The aim is to find the pressure at which the lattice parameter c of Te6H2C7 (P-1) equals 13.78 Å to within 0.02 Å. Calculations were performed with rVV10 in the unnamed code. Within this data set, the setting takes the values 0, 1.5, 3 and 4.5 GPa only.

A first run was made at 0 GPa. It gives 14.13 Å. The result is too high. The side of the next step is fixed by the fact that pressure usually shortens the lattice parameters, and the run at 1.5 GPa gave 13.92 Å.

A straight line through the last two runs reaches the target at about 2.5 GPa. The nearest available setting is 3 GPa, which gives 13.77 Å. This meets the target within the tolerance, so the search terminates.